**Searching among crystals of three elements for a given minimum direct gap**

Using r2SCAN in VASP, we calculate the minimum direct gap of 14 crystals of three elements one at a time until one reaches 0.4 eV, within 0.1 eV. The calculations use crystal structures that had already been relaxed with another method, PBE+D3(BJ). What we know beforehand is the mean atomic mass of every candidate, listed here:

| candidate | structure | mean atomic mass (u) |
|---|---|---|
| GaInTe2 | R3m | 109.94 |
| GaInSe2 | P-6m2 | 85.62 |
| MgIn2Se4 | R-3m | 81.40 |
| BiSeS | C2/m | 106.67 |
| Sb2Te2Se | Cm | 115.54 |
| GaInSe2 | P-3m1 | 85.62 |
| Mo2Te3Se | P3m1 | 108.95 |
| W4Se3S5 | Pm | 94.38 |
| LaIO | P4/nmm | 93.94 |
| InSb3Se6 | R3m | 95.39 |
| TiSn3Se8 | P-3m1 | 86.31 |
| InAgCl4 | C2/m | 60.75 |
| ZrTe2O8 | P-3m1 | 43.13 |
| YAlO3 | R3m | 32.78 |

Since earlier results for crystals of three elements show that a higher mean atomic mass mostly comes with a smaller minimum direct gap, we choose the next candidate with this in mind.

The search starts with ZrTe2O8, for which the result is 3.2 eV. The result is too high, so we pick BiSeS, which has a higher mean atomic mass of 106.67 u. Its calculation gives 1.2 eV. That is too high, so the next candidate should have a higher mean atomic mass: Sb2Te2Se, with 115.54 u, which gives 0.2 eV. On a straight line through the last two points, the target corresponds to a mean atomic mass of about 113.77 u. We therefore take GaInTe2, whose mean atomic mass of 109.94 u is the closest left, and obtain 0.4 eV. We have therefore found the crystal in question and can stop here.